CP2K 2026.2 calculations with LDA guide the search. The target is a minimum direct gap of 2.555 eV for Mg4Zn3O7 (R-3m), within 0.007 eV. We vary the strain along [0001] under uniaxial stress. The geometries are those relaxed with PBEsol, not with the method used for the values. The runs exist for 0, +0.75, +1.5 and +2.25 %, and for no other settings.

The search starts at +0.75 %, with a result of 2.607 eV. Too high. To find the direction we need a second point. At 0 % the result is 2.652 eV. A straight line through the last two runs reaches the target at about +1.62 %. The nearest available setting is +1.5 %. It gives 2.559 eV. This lies within the tolerance of the target, so the search ends.

The table lists every run above in the order it was made.

```
strain (%)  minimum direct gap (eV)
0.75                          2.607
0                             2.652
1.5                           2.559
```